Finding a crystal with a given band gap among films that contain gallium

The question was which of 11 films that contain gallium has a band gap of 1.919 eV, within 0.100 eV. The band gap was calculated with r2SCAN in the unnamed code, for one candidate at a time.

From earlier calculations, the following values of mean nearest-neighbour distance are available for the candidates:

| candidate | crystal structure | film | mean nearest-neighbour distance (Å) |
|---|---|---|---|
| Al4GaAs4P(11-20) | R3m | 8.0 Å | 2.4015 |
| Al5GaN6(10-10) | – | 9 Å, Al at the surface | 1.8425 |
| Ga2InAsP2(010) | Imm2 | 6.0 Å | 2.4043 |
| AlGa2BN4(110) | – | 8 Å, B at the surface | 1.8613 |
| Al3Ga3Sb2As4(010) | Cm | 18.8 Å | 2.4840 |
| SrAlGaS4(100) | P4/nbm | 11.0 Å | 2.3818 |
| GaN(110) | zinc blende | 9.5 Å | 1.9024 |
| GaInAg2Se4(100) | I-4 | 15.0 Å | 2.4684 |
| Ga2O3(001) | C2/m | 22.6 Å | 1.8507 |
| GaInAsP(010) | Cm | 6.2 Å | 2.4317 |
| Al3GaO6(11-20) | R-3 | 7.3 Å | 1.7711 |

The candidates were chosen with the help of earlier results for films that contain gallium, in which a larger mean nearest-neighbour distance mostly goes together with a smaller band gap.

First, Ga2InAsP2(010) was calculated, with a result of 0.249 eV. To bring the result up, GaN(110) was taken next, as its mean nearest-neighbour distance of 1.9024 Å is smaller. It gave 1.957 eV. This crystal is therefore the one that was looked for, and the search was ended there.